**The density of SrTiO3 (cubic perovskite) as a function of strain along [111] under uniaxial stress: locating a target value**

At what strain along [111] under uniaxial stress does the density of SrTiO3 (cubic perovskite) reach 4.935 g/cm³, to within 0.006 g/cm³? We answer this with SevenNet-0 calculations in SevenNet. Since calculations could be done at -2.4, -1.2, 0, +1.2 and +2.4 % only, the question must be answered among these values.

Starting at +2.4 %, we find 4.908 g/cm³. At present the result is too low. We know that stretching a crystal usually lowers its density, and this points towards +1.2 %. That setting gives 4.937 g/cm³. This lies within the tolerance, so 4.935 g/cm³ counts as reached after two runs in total.